### Looking for a target effective hole mass among crystals of four elements

Here's the question. We have 15 crystals of four elements. Which one has an effective hole mass of 2.26 mₑ, within 0.08 mₑ? We calculate the effective hole mass with PBEsol in ABINIT, one candidate at a time.

First, the band gap of each candidate. These come from earlier calculations.

<table>
<tr><th>candidate</th><th>band gap (eV)</th></tr>
<tr><td>CsGeBrCl2 (P4/mmm)</td><td>0.30</td></tr>
<tr><td>KAg2PS4 (I-42m)</td><td>1.15</td></tr>
<tr><td>Mg2ZnCdSe4 (P3m1)</td><td>1.20</td></tr>
<tr><td>Si3GeSn2N8 (R3m)</td><td>1.44</td></tr>
<tr><td>Al3InB2P6 (Cm)</td><td>0.31</td></tr>
<tr><td>Al2Ga3AsP4 (Cm)</td><td>1.34</td></tr>
<tr><td>AlGa2In3N6 (P3m1)</td><td>0.47</td></tr>
<tr><td>Y4Hf3TiO14 (R-3m)</td><td>2.99</td></tr>
<tr><td>ScGa2InO6 (P-3m1)</td><td>2.10</td></tr>
<tr><td>MgSc4CdO8 (F-43m)</td><td>3.61</td></tr>
<tr><td>NaLiSi4N6 (Cm)</td><td>4.53</td></tr>
<tr><td>Li2CdSiO4 (C2/m)</td><td>2.28</td></tr>
<tr><td>Li2SbPO6 (R-3)</td><td>2.30</td></tr>
<tr><td>YAl2GaN4 (P-42m)</td><td>1.83</td></tr>
<tr><td>ZrHfPb2O6 (I4mm)</td><td>2.16</td></tr>
</table>

Earlier results on crystals of four elements tell us something. Band gaps and effective hole masses mostly rise together there. A larger band gap points to a larger effective hole mass. That guides the search.

Start with ZrHfPb2O6. It comes out at 0.56 mₑ.

The value is too low, so we move to a larger band gap. We take NaLiSi4N6 (4.53 eV) and get 2.32 mₑ.

That matches 2.26 mₑ. This is the one. It took two runs.